The question is at which pressure the volume per atom of AlGaAsP (Pmm2) reaches 20.737 Å³, within 0.060 Å³. I approached it with PBEsol calculations in CP2K. Please keep in mind that only 0, 1.5, 3 and 4.5 GPa can be computed. Intermediate settings are not accessible.

At 1.5 GPa, the calculation gives 21.470 Å³.

At this point the result is too high. It is known that pressure lowers the volume per atom, so the search moves to 3 GPa. This gives 21.092 Å³.

Drawing a straight line through the two most recent points puts the target near 4.4 GPa, so the next run is at 4.5 GPa, the closest setting available, and it yields 20.747 Å³.

With the result inside the tolerance, the search stops at this point.